### Finding the pressure that brings GaFe6Sn (P4/mmm) to a chosen density

To find where the density of GaFe6Sn (P4/mmm) comes to 9.378 g/cm³, within 0.030 g/cm³, we vary the pressure and calculate each setting with PBEsol in VASP. We can compute the crystal only at 0, 5, 10 and 15 GPa.

The search opens at 0 GPa with a result of 8.779 g/cm³.

The current value is too low. It is known that pressure raises the density, so the search shifts to 10 GPa and finds 9.198 g/cm³.

A linear estimate from the last two results points to about 14.3 GPa. We run the closest setting, 15 GPa, and get 9.386 g/cm³.

The value falls inside the tolerance around the target, which ends the search after three runs.